The search covers 12 crystals that contain germanium. The goal is a shear modulus within 4 GPa of 70 GPa, computed with MACE-MPA-0+D3(BJ) in MACE 0.3.16 for one candidate after another. Earlier calculations give the formation energy of each candidate:

| candidate | structure | formation energy (eV/atom) |
|---|---|---|
| TiNiGe | half-Heusler | -0.656 |
| Ge2SnS4O2 | P1 | -0.763 |
| Hf2SiGeO8 | I-4 | -3.119 |
| Zn2Cd2GePbO8 | Pmm2 | -1.400 |
| SiGeO4 | F-43m | -2.312 |
| ZrSi2GeO8 | P2/m | -2.704 |
| Hf2GeN2O3 | Cmc2_1 | -2.189 |
| CdGe2SnO7 | C2 | -1.780 |
| SiGeSnN4 | Pm | -0.327 |
| GeO2 | rutile | -1.888 |
| Ge3N2O3 | Cmcm | -1.028 |
| ScNbSiGeO8 | I-4m2 | -2.746 |

The choice follows a trend from earlier results for crystals that contain germanium: where the formation energy is higher, the shear modulus is mostly lower.

The search starts with Zn2Cd2GePbO8, which yields 40 GPa.

The result lies below the target. A crystal with a lower formation energy comes next, Hf2GeN2O3 (-2.189 eV/atom), and gives 67 GPa.

That matches the target of 70 GPa, and the search among the crystals stops here.